Calculations with HSE03 in VASP are run on one candidate at a time to find which of 8 films that contain boron has an electron affinity of 4.306 eV, within 0.080 eV. The calculations start from crystal structures that had previously been relaxed with PBEsol. The following table lists the candidates together with their band gap, which earlier calculations had already provided.

| candidate | crystal structure | film | band gap (eV) |
|---|---|---|---|
| Sc2Al3B5N10(11-20) | – | 7 Å, Sc at the surface | 2.176 |
| Al3B5Sb2N10(11-20) | – | 7 Å, Sb at the surface | 2.980 |
| GaCu2BSe4(100) | I-4 | 10.8 Å | 0.717 |
| BN(11-20) | wurtzite | 7.6 Å | 5.142 |
| Al3B5As2N10(11-20) | – | 7 Å, As at the surface | 3.089 |
| B2PN(11-20) | R3m | 8.7 Å | 0.873 |
| AlBN2(11-20) | – | 7 Å, Al at the surface | 3.026 |
| GaBAs2(11-20) | R3m | 7.4 Å | 1.093 |

Since earlier results for films that contain boron show that those with a larger band gap mostly have a smaller electron affinity, the band gap served as a guide in choosing the next candidate.

The search begins with GaBAs2(11-20), and the calculation gives 4.173 eV.

The result is too low. A crystal with a smaller band gap is chosen next, namely B2PN(11-20), with 0.873 eV, and the calculation gives 4.265 eV.

With this the search ended, since this crystal meets the target of 4.306 eV, after two runs in total.